This search looked among 9 bismuth-doped crystals that contain phosphorus for one with a substitution energy of 0.569 eV, within 0.100 eV. Candidates were calculated one after another using PBEsol in VASP 6.6.1. Earlier calculations had already given the change in volume per atom for every candidate, as shown in the following table.

| candidate | crystal structure | defect | change in volume (%) |
|---|---|---|---|
| SnP | rock salt | Bi-doped, cell of 32 atoms | 0.903 |
| ZnSnP2 | I-42d | Bi-doped, cell of 32 atoms | 1.224 |
| Au2PbP2 | Cmcm | Bi-doped, cell of 30 atoms | 0.130 |
| As3P | R-3m | Bi-doped, cell of 32 atoms | 2.888 |
| K2BaMgP2O8 | P-3m1 | Bi-doped, cell of 42 atoms | 5.027 |
| Li5TiP3 | C2/c | Bi-doped, cell of 36 atoms | 3.558 |
| Al2AsP | R3m | Bi-doped, cell of 52 atoms | 1.238 |
| NbP2O7 | Pa-3 | Bi-doped, cell of 40 atoms | 0.974 |
| Ga3SbAsP | P3m1 | Bi-doped, cell of 24 atoms | 0.876 |

Among bismuth-doped crystals that contain phosphorus, a larger change in volume per atom mostly went with a higher substitution energy in earlier results, and the search made use of this.

The first candidate was Bi-doped Au2PbP2, with a substitution energy of -0.024 eV. To raise the value, a larger change in volume per atom was needed. Bi-doped Ga3SbAsP, with a change in volume per atom of 0.876 %, came next and gave 0.575 eV. The value was within the tolerance, so this crystal was taken as the result of the search.